This example shows how to search 12 crystals that contain nitrogen for an electronic permittivity of 9.848, to within 0.200, by calculating the electronic permittivity of one candidate at a time with LDA in Quantum ESPRESSO 7.5. The crystal structures used here had already been relaxed with PBE, which is a different method.

From earlier calculations we already know the minimum direct gap of each candidate:

```
candidate          minimum direct gap (eV)
GaN (zinc blende)                    1.560
AlGaInN3 (P3m1)                      1.759
YScInN3 (P3m1)                       1.955
ScGaInN3 (P3m1)                      1.518
AlN (zinc blende)                    4.043
KNO3 (R3m)                           2.872
ScInN2 (R-3m)                        2.292
YScAlN3 (P3m1)                       1.437
Si3N4 (I-43d)                        4.067
Zr3N4 (I-43d)                        1.591
Ge3N4 (I-43d)                        1.623
ScAl2InN4 (P3m1)                     1.601
```

A helpful pattern from earlier results on crystals that contain nitrogen is that a larger minimum direct gap usually comes with a lower electronic permittivity. We follow it when choosing.

1. The search starts with Zr3N4, for which we obtain 7.345.
2. Since the value is too low, we look for a smaller minimum direct gap. YScAlN3 has 1.437 eV, and its result is 9.655.

This lies within the tolerance, so we have found our crystal after two runs.